The defect formation energy of oxygen interstitials: looking for a target value

The target is a defect formation energy of −1.988 eV, within 0.200 eV, among 14 oxygen interstitials. Calculations with r2SCAN+D3(BJ) in the unnamed plane-wave code were done for one candidate at a time. For each of the candidates, the maximum shift of a host atom is known from previous calculations. These values are given below.

| candidate | crystal structure | defect | max. shift of a host atom (Å) |
|---|---|---|---|
| TiNb2PtS8 | P3m1 | O interstitial, cell of 37 atoms | 0.32 |
| WMoSe2S2 | P3m1 | O interstitial, cell of 37 atoms | 1.65 |
| TaSe2 | P6_3/mmc | O interstitial, cell of 25 atoms | 0.57 |
| Ge3As2P | C2/m | O interstitial, cell of 37 atoms | 0.10 |
| PtTe2 | CdI2 type | O interstitial, cell of 28 atoms | 0.32 |
| MgZnO2 | P3m1 | O interstitial, cell of 37 atoms | 0.80 |
| AlGa2Te3 | C2/m | O interstitial, cell of 37 atoms | 0.49 |
| La2CuIr4Si3 | P-4m2 | O interstitial, cell of 31 atoms | 0.65 |
| Hf2Pd | antifluorite | O interstitial, cell of 25 atoms | 0.14 |
| GeO2 | P4_2/mnm | O interstitial, cell of 49 atoms | 0.59 |
| In2Ge2O7 | Fd-3m | O interstitial, cell of 45 atoms | 0.93 |
| YInCdO4 | R3m | O interstitial, cell of 29 atoms | 1.80 |
| Se | P3_221 | O interstitial, cell of 28 atoms | 0.46 |
| Th2SiGeO8 | I-4m2 | O interstitial, cell of 49 atoms | 0.97 |

For oxygen interstitials, earlier results suggest that a larger maximum shift of a host atom usually goes with a higher defect formation energy. This trend helped to decide which candidate to try next.

The calculation for the O interstitial in MgZnO2, the first candidate, gives 1.695 eV.

Since the result is too high, I moved to the O interstitial in Ge3As2P, whose maximum shift of a host atom is smaller at 0.10 Å, and this gives −1.997 eV.

This lies close enough to the target of −1.988 eV, so the search ended with this crystal after two runs.